The density of states near the Fermi level of 12 crystals that contain molybdenum is calculated one by one with vdW-DF-C09 (SIESTA) until one reaches 0.818 states/eV per atom within 0.040 states/eV per atom. Before the runs, all structures had been relaxed with PBEsol.

Known mean atomic mass for all candidates:

```
candidate         mean atomic mass (u)
W3Mo (R-3m)                      161.9
IrMo3 (Pm-3n)                    120.0
CuPtMo6 (Pm-3)                   104.3
PtIrMo6 (Pm-3)                   120.4
Ta2WMo2C5 (P3m1)                  79.8
Ti2Mo2CN (Imm2)                   52.3
MoP (WC type)                     63.5
TiMoN (I4_1md)                    52.6
MoSiGe (I4mm)                     65.6
MoP2 (C2/m)                       52.6
PtRhMo6 (Pm-3)                   109.2
ZrHf2MoN4 (P3m1)                  75.0
```

For crystals that contain molybdenum, earlier results give a trend: where the mean atomic mass is higher, the density of states near the Fermi level is mostly higher. The choice of candidates follows this. Began with MoP2, which gives 0.217 states/eV per atom. This is too low, so the next candidate has a higher mean atomic mass: PtRhMo6, with 109.2 u. It gives 1.176 states/eV per atom. Estimate by straight line: mean atomic mass ≈ 88.1 u. Next Ta2WMo2C5 (79.8 u): 0.403 states/eV per atom. From the last two results, linearly, target at mean atomic mass ≈ 95.6 u. CuPtMo6 comes closest with 104.3 u and gives 0.839 states/eV per atom. CuPtMo6: 0.839 states/eV per atom. Meets 0.818 states/eV per atom. Done after four runs.